A crystal with the wanted band gap among crystals of space group Cm that contain sulfur

The task is to find, among 12 crystals of space group Cm that contain sulfur, one with a band gap of 0.464 eV within 0.070 eV. The band gap is calculated with PBE in Quantum ESPRESSO, candidate by candidate.

Earlier calculations have already provided the formation energy of every candidate:

| candidate | formation energy (eV/atom) |
|---|---|
| La4S5O | -2.3677 |
| Cd4Se3S | -0.6195 |
| ScAlGaInS6 | -0.9408 |
| Zn5Te2Se2S | -0.5998 |
| Zn2CdSe2S | -0.6881 |
| ZnCdHgS3 | -0.5174 |
| VGaSb4S10 | -0.3196 |
| Mg3Zn2Cd3Se3S5 | -0.9215 |
| Mg6Se5S | -1.2822 |
| Cd5Te2Se2S | -0.5404 |
| MgZn3S4 | -0.9710 |
| InCd2SbS4Br2 | -0.5839 |

For crystals of space group Cm that contain sulfur, earlier results link a higher formation energy mostly to a smaller band gap. The next candidate is chosen accordingly. The first calculation, for Zn5Te2Se2S, gives 0.898 eV. Since the value is too high, we pick VGaSb4S10, whose formation energy is higher at -0.3196 eV/atom. The result is 0.440 eV. This is the crystal that was looked for, and the search ends.